The transverse strain of ZnTe (wurtzite) should come to 0.50 %, within 0.06 %. I searched for the strain along [11-20] under uniaxial stress that does this, using LDA in SIESTA 5.4.2. We can only run it at -2, -1, +1 and +2 %.

First I tried +1 %. The result was -0.31 %.

The value so far is too low. We know that a crystal that is stretched in one direction usually shrinks across it. So I tried -1 % next. It gives 0.31 %.

A straight line through the last two runs reaches the target at about -1.6 %. The nearest available setting is -2 %. It gave 0.61 %.

Between -2 % and -1 % there is no other setting. The target of 0.50 % is between their results, yet neither is within the tolerance. So I stop here. The closest is -2 %, at 0.61 %. Interpolating gives about -1.6 %.